Target: a density of 6.248 g/cm³ for Al3Cu4 (C2/m), within 0.009 g/cm³. Parameter: biaxial strain in the (001) plane. Method: EAM in LAMMPS. Calculations are available only at the following settings: -2, -1, 0, +1 and +2 %.

The first run, at 0 %, gives 6.205 g/cm³.

The current result is too low. Since stretching a crystal usually lowers its density, the next run uses -1 %, on the side this indicates. It gives 6.253 g/cm³.

The deviation from the target is within the tolerance, which ends the search.

For exactly 6.248 g/cm³, interpolation between the runs gives a setting of about -0.90 %.